Among 11 crystals that contain antimony, we calculate the bulk modulus of one candidate at a time with optB88-vdW in SIESTA, looking for one within 1.00 GPa of 50.55 GPa. Earlier calculations already give the volume per atom of each candidate, as listed below.

| candidate | volume per atom (Å³) |
|---|---|
| K2SrSb2O7 (I4/mmm) | 14.94 |
| AlSb (zinc blende) | 30.65 |
| GaInSb2 (P-4m2) | 33.50 |
| GaSb (zinc blende) | 30.53 |
| ScSb (rock salt) | 25.43 |
| In4Sb3P (P-43m) | 34.00 |
| GaInSbP (R3m) | 28.53 |
| In4Sb3As (P-43m) | 35.06 |
| In4SbAs3 (P-43m) | 31.63 |
| Al3Sb2As (I-4m2) | 28.33 |
| Al3BiSb2 (I-4m2) | 31.64 |

The choice is guided by a pattern seen earlier in crystals that contain antimony. Those whose volume per atom is larger mostly have a lower bulk modulus.

Our first calculation, for In4Sb3As, gives 38.54 GPa. The value lies below the target. A crystal with a smaller volume per atom should help, so GaSb (30.53 Å³) is next, giving 42.82 GPa. Since the value falls short, we look for a smaller volume per atom and choose Al3Sb2As, with 28.33 Å³. Its result is 54.80 GPa. A linear estimate from the last two results points to a volume per atom near 29.11 Å³. Of those still untested, GaInSbP is closest at 28.53 Å³, and it comes out at 51.17 GPa. With this result, the search is over: this is the crystal we wanted, found after four runs.